Task: among 9 crystals of space group C2/m, find one with a maximum zone-centre phonon frequency without LO shift of 714 cm⁻¹ ± 20 cm⁻¹. Candidates are calculated one by one with PET-OMat-S in UPET.

Known mean atomic masses of the candidates:

| candidate | mean atomic mass (u) |
|---|---|
| AlIn4N5 | 55.63 |
| ScAl2In2N5 | 39.86 |
| Sc3Al3In2N8 | 34.84 |
| Zr2Hf3C5 | 77.80 |
| Cu3Au2 | 116.92 |
| Ga2Ni3Sn2 | 78.99 |
| Ta3NbC4 | 85.47 |
| FeCo2S4 | 43.14 |
| ZrHf3Ti2N6 | 67.21 |

Among crystals of space group C2/m, earlier results indicate that a higher mean atomic mass mostly goes with a lower maximum zone-centre phonon frequency without LO shift. The choice of candidates was guided by this.

For ZrHf3Ti2N6, taken first, the maximum zone-centre phonon frequency without LO shift is found to be 555 cm⁻¹.

Below target, hence a candidate with a lower mean atomic mass: FeCo2S4 (mean atomic mass 43.14 u) gives 376 cm⁻¹.

The result for FeCo2S4 moved away from the target, against the rule of thumb. The mean atomic mass is therefore not all that counts. The search is continued. Since the result is too low, Sc3Al3In2N8 follows, its mean atomic mass being lower at 34.84 u. It gives 709 cm⁻¹.

This result meets the target of 714 cm⁻¹, so the crystal sought has been found, after three runs.